### MgZnTe2 (P3m1): setting the density by adjusting the biaxial strain in the (0001) plane

The question was at which biaxial strain in the (0001) plane the density of MgZnTe2 (P3m1) reaches 4.55 g/cm³, to within 0.01 g/cm³. I've tried to answer it with PBEsol calculations in Quantum ESPRESSO 7.5. The calculations can only be run at -2.4, -1.2, 0, +1.2 and +2.4 %.

A first calculation at 0 % came out at 4.69 g/cm³. Because stretching a crystal usually lowers its density, a value that is too high tells you which side of the range to search. I therefore went to +1.2 % and got 4.62 g/cm³. Going by a straight line through the two most recent runs, the target should lie near +2.4 %. I used the nearest available setting, +2.4 %, which gave 4.55 g/cm³. That falls within the tolerance, so no further runs were needed.